**A crystal with the wanted band gap among crystals that contain zinc**

You want to know which of 11 crystals that contain zinc comes to a band gap of 1.752 eV, give or take 0.100 eV. I work through them one at a time with AM05 in SIESTA 5.4.2.

The table below lists the mean atomic mass of each candidate, which is already known.

```
candidate   structure  mean atomic mass (u)
La6ZnInC2      P4/mmm                 103.8
ZnSnN2            R3m                  53.0
Mg3ZnGe2O8       R-3m                  29.4
ZnBeS2            R3m                  34.6
ZnBe3SO3           Pm                  21.6
Ca3ZnO4          Cmmm                  31.2
ZnAlRh2        P4/mmm                  74.5
Zn2SeS          F-43m                  60.4
LaZnSn           Ima2                 107.7
LiZn             R-3m                  36.2
MgZnSnO4         Imma                  38.9
```

Among crystals that contain zinc, a higher mean atomic mass mostly goes with a smaller band gap, according to earlier results. That guides which candidate I try.

I start with La6ZnInC2, which gives 0.000 eV. That is too low, so I take a crystal with a lower mean atomic mass next: Zn2SeS, whose mean atomic mass is 60.4 u. It gives 1.725 eV. This meets the target 1.752 eV within the tolerance, and the search ends with this crystal.